The search covers 9 crystals that contain silicon, with the goal of a band gap of 4.176 eV within 0.200 eV. One candidate at a time is calculated with LDA, run in Quantum ESPRESSO. All crystals were first relaxed with PBEsol, and the calculations were then performed on the relaxed structures. Each candidate's mean atomic mass, which is already available, is given in the table below.

<table>
<tr><th>candidate</th><th>structure</th><th>mean atomic mass (u)</th></tr>
<tr><td>NbFeCoSi</td><td>F-43m</td><td>58.94</td></tr>
<tr><td>ScInSi2O7</td><td>C2/c</td><td>29.81</td></tr>
<tr><td>ZrTiSi2O8</td><td>Pm</td><td>26.94</td></tr>
<tr><td>TaSi5SnC5</td><td>P3m1</td><td>41.68</td></tr>
<tr><td>ZrSi2</td><td>Cmcm</td><td>49.13</td></tr>
<tr><td>SiPb6O8</td><td>P6_3mc</td><td>93.29</td></tr>
<tr><td>Sr6Si2SO</td><td>C2/m</td><td>62.99</td></tr>
<tr><td>NaSi2N3</td><td>Cmc2_1</td><td>20.20</td></tr>
<tr><td>Co2NiPd3Si3</td><td>Pm</td><td>64.45</td></tr>
</table>

Earlier results for crystals that contain silicon show that those with a higher mean atomic mass mostly have a smaller band gap. This trend guides the choice of the next candidate. We begin with NbFeCoSi, for which the calculation gives 0.000 eV. Since the last result is too low, ZrTiSi2O8 is chosen next for its lower mean atomic mass of 26.94 u. The calculation gives 4.178 eV. That value is close enough to the target of 4.176 eV, so this crystal is the one sought.